Crystals of space group R3m: screening for a given formation energy

Among 12 crystals of space group R3m, I wanted one with a formation energy of 0.31 eV/atom, to within 0.07 eV/atom. The formation energy was calculated with PBEsol in VASP 6.6.1 for one candidate at a time. For each candidate the mean atomic mass is already known and given here.

```
candidate,mean atomic mass (u)
BaCaTi2O6,36.91
GdGa3B3,56.98
Pt2Re2SnSb,167.18
InAgPt3O8,71.99
Mg2Cu3O5,31.92
NiS,45.38
InAgSO,67.69
HgRuAs2,112.88
Zn3Hg2TeS4,85.32
Al2B3N5,15.64
AlGa4SbAs4,72.73
CoNi2RuSi8,41.84
```

Earlier results for crystals of space group R3m show that those with a higher mean atomic mass mostly have a higher formation energy. I used this to guide the choice.

First candidate: InAgSO, with -0.61 eV/atom.

That is too low, so next is a crystal with a higher mean atomic mass: HgRuAs2, with 112.88 u. It gives 0.31 eV/atom.

This crystal is the match, and the search is finished after two runs.